Using HSE06 in VASP, I searched 8 crystals of four elements for a minimum direct gap of 2.2 eV, within 0.1 eV, one calculation at a time. All structures were first relaxed with rVV10, and the calculations start from those.

The mean atomic mass is already known for all candidates, as listed here:

```
candidate          mean atomic mass (u)
AlB2AsN2 (Cm)                      25.3
GeSb2Te2Se2 (R3m)                 104.2
ScBiSb2Te6 (Cm)                   126.3
PbSb2Te2S2 (R-3m)                 110.0
Sn4TeSeS2 (Pm)                     93.2
GeSnBi4Te8 (C2/m)                 146.3
GeSb2Te2S2 (R3m)                   90.8
AlB2PN2 (Cm)                       17.9
```

Earlier results for crystals of four elements show that those with a higher mean atomic mass mostly have a smaller minimum direct gap, and I used this to guide my choice.

The search opens with GeSb2Te2Se2, whose minimum direct gap turns out to be 0.5 eV.

That is too low, so next comes a crystal with a lower mean atomic mass: AlB2PN2, with 17.9 u. It gives 2.4 eV.

A straight line through the last two results puts the target at a mean atomic mass of about 27.0 u. Of the remaining candidates, AlB2AsN2 comes nearest (25.3 u), and it gives 2.2 eV.

That meets the target of 2.2 eV, so this crystal is the one.